At which pressure does the volume per atom of Cs2CuSbF6 (P4/mmm) reach 17.3 Å³, within 0.2 Å³? This section answers the question with PBE+D3(BJ) calculations in GPAW 26.7.0. The runs can only be made at the following settings: 0, 2.5, 5 and 10 GPa.

A first calculation at 0 GPa yields 20.1 Å³. To correct a value that is too high, we use the fact that pressure lowers the volume per atom. This leads to 2.5 GPa, and the run gives 18.2 Å³.

The value moved toward the target, though not far enough. So we continue to 10 GPa, which gives 16.1 Å³. The last two runs define a straight line, which crosses the target at about 5.7 GPa. At 5 GPa, the nearest available setting, the result is 17.3 Å³. That is close enough to 17.3 Å³, and no further runs are needed.

For reference, the following table collects every run from this section in the order they were made.

| pressure (GPa) | volume per atom (Å³) |
|---|---|
| 0 | 20.1 |
| 2.5 | 18.2 |
| 10 | 16.1 |
| 5 | 17.3 |